The question is which pressure gives VW3Si4Ge4 (Imm2) a density of 9.905 g/cm³, within a tolerance of 0.020 g/cm³. Each step is a calculation with PBE, carried out in GPAW. Runs are available at 0, 2.5, 5 and 7.5 GPa and at no other settings.

To begin with, a run at 7.5 GPa gives 10.032 g/cm³. It is known that pressure raises the density. Since the value found so far is too high, the search shifts accordingly to 5 GPa, where the result is 9.915 g/cm³. The result sits close enough to the target to count as a hit, and the search finishes after two runs.